Searching crystals that contain lithium for a target density

Among 16 crystals that contain lithium, one with a density of 9.1 g/cm³ is sought, within 0.3 g/cm³. The candidates are calculated one by one with r2SCAN in VASP. Each candidate has a known mean atomic mass. These values are listed here.

| candidate | structure | mean atomic mass (u) |
|---|---|---|
| LiLaZrHfO6 | I-4 | 51.16 |
| LiInGe | half-Heusler | 64.80 |
| Li6GaCu | P-6m2 | 21.86 |
| LiAuPd2 | Heusler | 104.19 |
| LiO | P4_2/mmc | 11.47 |
| LiAg2Pb | Heusler | 107.47 |
| LiAsSe2 | C2/m | 59.95 |
| LiSbTe2 | P-3m1 | 95.97 |
| KLiF2 | P4/mmm | 21.01 |
| NaLiY2S4 | C2/m | 42.00 |
| LiMnF3 | R-3 | 23.77 |
| Li2CdGe | Heusler | 49.73 |
| NaLiSO | P3m1 | 19.50 |
| LiAuSn | P6_3/mmc | 107.54 |
| Li2Ga | Cmcm | 27.87 |
| K2LiSbI6 | Fm-3m | 96.83 |

Candidates are chosen with one trend in mind. In earlier results for crystals that contain lithium, those with a higher mean atomic mass mostly show a higher density.

The first candidate is LiSbTe2. Its density comes out as 5.6 g/cm³. The value falls short of the target. The search moves to a higher mean atomic mass. LiAuSn has 107.54 u and gives 9.2 g/cm³. This crystal is the one that was searched for.